Search among 9 crystals that contain tin for a density of states near the Fermi level of 0.212 states/eV per atom (tolerance 0.020 states/eV per atom). Each candidate run separately, rev-vdW-DF2 in CP2K. Structures relaxed beforehand with r2SCAN+rVV10.

Mean atomic mass of each candidate, already known:

```
candidate   structure  mean atomic mass (u)
WSnSe2S2         P3m1                    87
WSnTe4           P3m1                   135
SnTeSe         P6_3mc                   108
Si4Ge2SnC3       Imm2                    41
Sn2TeSe3         P3m1                   100
Si2SnC3          P3m1                    35
MoSnTe4          P3m1                   121
WSnSe4           P3m1                   103
ReSnTe4          P3m1                   136
```

The choice of candidates relies on earlier results for crystals that contain tin, in which a higher mean atomic mass has mostly come with a higher density of states near the Fermi level. Start with Si4Ge2SnC3: 0.158 states/eV per atom. This is too low, so the next candidate has a higher mean atomic mass: Sn2TeSe3, with 100 u. It gives 0.506 states/eV per atom. Above target, so lower mean atomic mass next: WSnSe2S2, mean atomic mass 87 u, gives 0.257 states/eV per atom. Result of the search: none. The target was 0.212 states/eV per atom, and the results together with the guiding rule narrowed the mean atomic mass of the wanted crystal to the range 41 u to 87 u. The untried candidates all lie outside it. Of the three runs made, the one for WSnSe2S2 came nearest, with 0.257 states/eV per atom.